### Adjusting pressure to reach a set lattice parameter c for CaCO3 (Ama2)

Aim: find the pressure at which CaCO3 (Ama2) has a lattice parameter c of 4.607 Å, within 0.010 Å. Calculations with PBE in VASP 6.6.1. The calculations can be done at 0, 2.5, 5 and 10 GPa and at no other settings.

The first calculation, at 5 GPa, yields 4.485 Å.

Value too low at this point. Because pressure usually shortens the lattice parameters, the correction points toward 0 GPa. Run at 0 GPa: 4.602 Å.

That meets the target 4.607 Å within tolerance. Search stopped after two runs.